This entry records a search for the strain along [0001] under uniaxial stress at which V2O3 (R-3c) has a density of 4.858 g/cm³, to within 0.007 g/cm³. All runs use PBE in VASP. It should be recorded that runs were possible at -1.5, 0, +1.5 and +3 % and at no other settings.

The series began at 0 %, with a result of 5.096 g/cm³.

Since the value so far is too high and stretching a crystal usually lowers its density, the search continued with +1.5 %. This run gave 4.862 g/cm³.

This result falls within the accepted tolerance around the target of 4.858 g/cm³. No further setting was tested.